Which of these 13 crystals that contain nitrogen has a maximum zone-centre phonon frequency without LO shift of 751.7 cm⁻¹, within 20.0 cm⁻¹? I calculated the maximum zone-centre phonon frequency without LO shift with PET-MAD-S 1.6 in UPET, one candidate at a time.

The table below gives the mean nearest-neighbour distance of each candidate, taken from earlier calculations.

```
candidate            mean nearest-neighbour distance (Å)
TaV2CN2 (P3m1)                                     2.106
Ta2Nb3N5 (Amm2)                                    2.218
YAl4InN6 (P3m1)                                    1.931
Sc3InB2N6 (C2)                                     1.738
Y3ScIn4B4N12 (P3m1)                                1.879
TaWMoN3 (R3)                                       2.189
Ga3PN2 (Cmc2_1)                                    2.032
Y2Ga5N7 (R-3m)                                     2.189
Ti2MoCN2 (I4/mmm)                                  2.122
Ti6NbN7 (R-3m)                                     2.123
Co2BrN (P-4m2)                                     1.979
Sc2InN3 (Immm)                                     2.243
Ga2In2N3F3 (R3)                                    1.978
```

I chose the next candidate using a trend from earlier results for crystals that contain nitrogen: where the mean nearest-neighbour distance is larger, the maximum zone-centre phonon frequency without LO shift is mostly lower.

I started with Y3ScIn4B4N12, which gives 1056.6 cm⁻¹. Too high. I moved to TaWMoN3, whose mean nearest-neighbour distance is larger at 2.189 Å, and got 504.0 cm⁻¹. A straight line through the last two results puts the target at a mean nearest-neighbour distance of about 2.050 Å. The nearest candidate left is Ga3PN2 (2.032 Å), and it gives 612.8 cm⁻¹. To bring the value up I chose YAl4InN6, with a smaller mean nearest-neighbour distance (1.931 Å). It gives 846.3 cm⁻¹. The linear estimate from the last two points gives a mean nearest-neighbour distance of about 1.972 Å. Of the remaining crystals, Ga2In2N3F3 comes closest at 1.978 Å, with 761.2 cm⁻¹. This crystal is the match, and the search is finished after five runs.